Goal: a work function of 5.18 eV, within 0.05 eV, among 15 films with (111) faces that contain ruthenium. Candidates are run singly with PBEsol in VASP 6.6.1.

Earlier calculations provide the following mean nearest-neighbour distances for the candidates.

```json
[
  {"candidate": "PtRu3(111)", "crystal structure": "Cu3Au type", "film": "6.6 Å", "mean nearest-neighbour distance (Å)": 2.60},
  {"candidate": "Ru2SiGe3(111)", "crystal structure": "–", "film": "14 Å, Si at the surface", "mean nearest-neighbour distance (Å)": 2.49},
  {"candidate": "TaRu3(111)", "crystal structure": "Cu3Au type", "film": "4.5 Å", "mean nearest-neighbour distance (Å)": 2.56},
  {"candidate": "Fe9Pt5Ru6(111)", "crystal structure": "–", "film": "11 Å, Ru at the surface", "mean nearest-neighbour distance (Å)": 2.53},
  {"candidate": "IrRu2Ge3(111)", "crystal structure": "–", "film": "14 Å, Ir at the surface", "mean nearest-neighbour distance (Å)": 2.48},
  {"candidate": "Ir3Ru2(111)", "crystal structure": "–", "film": "11 Å, Ru at the surface", "mean nearest-neighbour distance (Å)": 2.64},
  {"candidate": "Ru(111)", "crystal structure": "fcc", "film": "8.7 Å", "mean nearest-neighbour distance (Å)": 2.59},
  {"candidate": "AgRu2Ge3(111)", "crystal structure": "–", "film": "14 Å, Ag at the surface", "mean nearest-neighbour distance (Å)": 2.44},
  {"candidate": "Ru2P(111)", "crystal structure": "antifluorite", "film": "6.3 Å", "mean nearest-neighbour distance (Å)": 2.35},
  {"candidate": "CoRu(111)", "crystal structure": "–", "film": "8 Å, Ru at the surface", "mean nearest-neighbour distance (Å)": 2.44},
  {"candidate": "RuGe2(111)", "crystal structure": "–", "film": "14 Å, Ge at the surface", "mean nearest-neighbour distance (Å)": 2.49},
  {"candidate": "Pt2Ru(111)", "crystal structure": "–", "film": "14 Å, Ru at the surface", "mean nearest-neighbour distance (Å)": 2.68},
  {"candidate": "Fe7Ru2(111)", "crystal structure": "–", "film": "7 Å, Ru at the surface", "mean nearest-neighbour distance (Å)": 2.39},
  {"candidate": "FeRu(111)", "crystal structure": "–", "film": "8 Å, Ru at the surface", "mean nearest-neighbour distance (Å)": 2.41},
  {"candidate": "Pd2Ru(111)", "crystal structure": "–", "film": "13 Å, Ru at the surface", "mean nearest-neighbour distance (Å)": 2.67}
]
```

The choice is guided by earlier results for films with (111) faces that contain ruthenium: where the mean nearest-neighbour distance is larger, the work function is mostly larger as well.

Starting with RuGe2(111), the calculated work function is 4.68 eV. PtRu3(111) follows, chosen for its larger mean nearest-neighbour distance of 2.60 Å. Result: 5.18 eV. With this result inside the tolerance, this crystal is the answer. The search ends.